Calculations at the rev-vdW-DF2 level in CP2K 2026.2 are used here to find at which biaxial strain in the (0001) plane the mean nearest-neighbour distance of Pt3TeSe5 (P3m1) equals 2.5922 Å, within 0.0010 Å. The available settings are 0, +0.8, +1.6 and +2.4 %, and runs at settings in between are not possible.

The search begins at 0 %, which gives 2.5779 Å. At present the value is too low. Physics tells us that stretching a crystal usually moves its atoms apart, so +0.8 % comes next. Its result is 2.5850 Å. Using a straight line through the two latest results gives about +1.61 %, and the run at +1.6 %, the nearest setting, gives 2.5926 Å. With this result inside the tolerance, no further runs are needed.